**Mean nearest-neighbour distance of AlW3 (Immm) as a function of strain along [001] under uniaxial stress**

For AlW3 (Immm), the mean nearest-neighbour distance should be 2.6720 Å, within 0.0009 Å. Which strain along [001] under uniaxial stress gives this? PET-OMAD-S calculations in UPET are used to find out. The choice of setting is limited to 0, +1.2, +2.4 and +3.6 %.

Start at 0 %. The result is 2.6664 Å.

The current value is too low. Physics tells us that stretching a crystal usually moves its atoms apart. This points to +1.2 %, which gives 2.6718 Å. That is close enough. The search took two runs.